The volume per atom of Co3Cu3Pt2 (P4mm) as a function of biaxial strain in the (001) plane, and where it meets the target

To see at which biaxial strain in the (001) plane Co3Cu3Pt2 (P4mm) attains a volume per atom of 11.72 Å³, within 0.01 Å³, we run a sequence of calculations with EAM in LAMMPS. The calculations are limited to a fixed set of settings, namely -3, -2, -1 and 0 %, and no values in between are available.

We begin at -3 % and obtain 11.65 Å³. The value so far is too low. Since stretching a crystal usually gives it more volume, the next setting should lie on the side this indicates, and so we take -2 %, which gives 11.72 Å³. This is within the tolerance, and the search is complete after two runs.